Finding the thickness of a hydrogen-capped film with (10-10) faces that gives SiGe (wurtzite) a target minimum direct gap

Goal of this workflow: a minimum direct gap of 1.146 eV (within 0.020 eV) for SiGe (wurtzite), reached by adjusting the thickness of a hydrogen-capped film with (10-10) faces. Each run is an AM05 calculation in SIESTA. The structures used here were relaxed beforehand with PBEsol. You can choose from 6.8, 10.1, 13.5 and 16.9 Å. Other settings cannot be run.

Our first setting is 16.9 Å, which gives 0.704 eV. With the first run at the end of the range already too low, every remaining candidate lies on one side. The workflow picks 10.1 Å and obtains 0.900 eV. The direction is right and the step was too short. Going on to 6.8 Å, we get 1.150 eV. That is close enough to 1.146 eV, and the search ends after three runs.

Every run so far appears in the table below, in the order in which it was made.

| thickness (Å) | minimum direct gap (eV) |
|---|---|
| 16.9 | 0.704 |
| 10.1 | 0.900 |
| 6.8 | 1.150 |